### A search for band gap among crystals that contain oxygen

The aim is to find, among 12 crystals that contain oxygen, one with a band gap of 3.489 eV, give or take 0.200 eV. Candidates are calculated one by one with PBEsol in Quantum ESPRESSO. For every candidate, earlier calculations provide the formation energy, listed below.

<table>
<tr><th>candidate</th><th>structure</th><th>formation energy (eV/atom)</th></tr>
<tr><td>SrHfNbPbO6</td><td>F-43m</td><td>-2.74</td></tr>
<tr><td>SrCaTaGaO6</td><td>I-4</td><td>-2.86</td></tr>
<tr><td>RbLaSn2O6</td><td>P4/mmm</td><td>-2.16</td></tr>
<tr><td>Ta2SbAsO8</td><td>P1</td><td>-2.18</td></tr>
<tr><td>CaLa2HfO6</td><td>P2_1/c</td><td>-3.50</td></tr>
<tr><td>BPO4</td><td>P3_121</td><td>-2.37</td></tr>
<tr><td>YAl2CNO</td><td>R-3m</td><td>-1.59</td></tr>
<tr><td>LaScTaNbO8</td><td>I-4</td><td>-3.17</td></tr>
<tr><td>KIO4</td><td>I4_1/a</td><td>-0.80</td></tr>
<tr><td>BaSr2CaZr4O12</td><td>Imm2</td><td>-3.34</td></tr>
<tr><td>AgNbO3</td><td>R-3c</td><td>-1.89</td></tr>
<tr><td>Sr2TiSnO6</td><td>P4/mbm</td><td>-2.80</td></tr>
</table>

The choice is guided by a trend seen earlier for crystals that contain oxygen: those with a higher formation energy tend to have a smaller band gap.

The search opens with SrHfNbPbO6, and the result is 0.000 eV.

Since the value falls short, we turn to CaLa2HfO6, with a lower formation energy of -3.50 eV/atom. The result is 4.529 eV.

The last two results, taken on a straight line, suggest a formation energy of roughly -3.33 eV/atom. Nearest to that among the rest is BaSr2CaZr4O12 (-3.34 eV/atom), giving 3.474 eV.

This crystal meets the target, so the search is done.